Among 12 crystals that contain silicon, we look for a density of 3.699 g/cm³ within 0.300 g/cm³. Candidates are run one after another with PET-OMat-S in UPET 0.3.1. For guidance, the known mean atomic mass of every candidate is listed here.

| candidate | structure | mean atomic mass (u) |
|---|---|---|
| Si5Ge | P-3m1 | 36 |
| Ni3PdSi2Ge2 | Pm | 60 |
| Si2GeC | P-4m2 | 35 |
| InCdAgSiSe4 | I-4 | 85 |
| YTi2Si2 | P-3m1 | 48 |
| Nb2VSi6 | C222 | 45 |
| SiGe4Sn | Imm2 | 73 |
| SiGe4PbN8 | C2/m | 46 |
| ZrTiPt2Si2 | Pmn2_1 | 98 |
| Co2Pd3Pt2Si | Pm | 107 |
| HfCoNiSi2 | C2 | 70 |
| FeSi2 | I4/mcm | 37 |

Among crystals that contain silicon, a higher mean atomic mass has mostly gone with a higher density in earlier results, and the search uses this as a guide.

1. For InCdAgSiSe4, the first candidate, the result is 4.763 g/cm³.
2. Too high. Moving to a lower mean atomic mass, we try SiGe4Sn (73 u) and get 4.794 g/cm³.
3. The result of SiGe4Sn moved away from the target, against the rule of thumb, so mean atomic mass is not all that counts. The search continues. With the result too high, we turn to Ni3PdSi2Ge2, which has a lower mean atomic mass (60 u). Result: 7.350 g/cm³.
4. With Ni3PdSi2Ge2, the value moved away from the target despite the rule of thumb. Since mean atomic mass does not settle it alone, the search continues. With the result too high, we turn to Si2GeC, which has a lower mean atomic mass (35 u). Result: 3.808 g/cm³.

That matches the target of 3.699 g/cm³, and the search among crystals stops here.